The question addressed is which of 10 crystals of three elements has a formation energy of -2.2059 eV/atom, within 0.0600 eV/atom. The formation energy is calculated one candidate at a time with PBEsol in Quantum ESPRESSO. Earlier calculations provide the mean nearest-neighbour distance of every candidate, as shown below.

| candidate | structure | mean nearest-neighbour distance (Å) |
|---|---|---|
| CdPbS2 | P3m1 | 2.5943 |
| HfTa5N6 | P-62m | 2.0949 |
| Mg2TeSe | I-42d | 2.6321 |
| AlInO3 | Cm | 1.9003 |
| Ti3CdC | Pm-3m | 2.2687 |
| KTlO2 | R-3m | 2.4163 |
| MgBeSe2 | P3m1 | 2.3107 |
| ScAl3N4 | P-43m | 1.9328 |
| TaSnC2 | P-4m2 | 2.1099 |
| MnNi2Sb | P4_2/mmc | 2.5515 |

Among crystals of three elements, a larger mean nearest-neighbour distance has mostly been found together with a higher formation energy in earlier results. The choice of the next candidate is guided by this.

A first calculation was made for CdPbS2, giving -0.4444 eV/atom. The last result lies above the target, which points to a crystal with a smaller mean nearest-neighbour distance. ScAl3N4, at 1.9328 Å, produces -1.4813 eV/atom. That is too high, so the next candidate should have a smaller mean nearest-neighbour distance: AlInO3, with a mean nearest-neighbour distance of 1.9003 Å. It gives -2.2415 eV/atom. This crystal is therefore taken to be the one sought, and the search is concluded after three runs.